## Finding the share of Hf replaced by Zr that gives BaSrHf2O6 (Cmcm) a chosen lattice parameter a

At what share of Hf replaced by Zr does the lattice parameter a of BaSrHf2O6 (Cmcm) reach 8.285 Å, within 0.003 Å? We answer this with calculations using r2SCAN in VASP 6.6.1. Only the following settings are available for runs: 0, 25, 50, 75 and 100 %.

The run at 0 % comes first and gives 8.237 Å. An initial calculation at the limit of the range gave a value below the target. Only settings in one direction are therefore left, and 50 % follows with 8.270 Å. The linear estimate from the last two runs is about 73 %. The nearest setting we can use is 75 %, and it yields 8.286 Å. That is within the tolerance, and the search is complete.